### Biaxial strain in the (001) plane needed to reach a target maximum zone-centre phonon frequency without LO shift in LaIrSi3 (I4mm)

The task is to find the biaxial strain in the (001) plane at which LaIrSi3 (I4mm) has a maximum zone-centre phonon frequency without LO shift of 385.48 cm⁻¹, to within 1.00 cm⁻¹. The calculations use PET-OMat-S in UPET 0.3.1. For this question, results exist at -3, -2, -1 and 0 % only.

The search starts at 0 %, and the value there is 372.94 cm⁻¹.

Run one used an extreme setting and fell short of the target. With only one direction left to try, −2 % came next and gave 385.55 cm⁻¹.

Since this lies within the tolerance, the search is finished.

Exactly 385.48 cm⁻¹ would lie at about −1.99 %, according to an interpolation between the runs.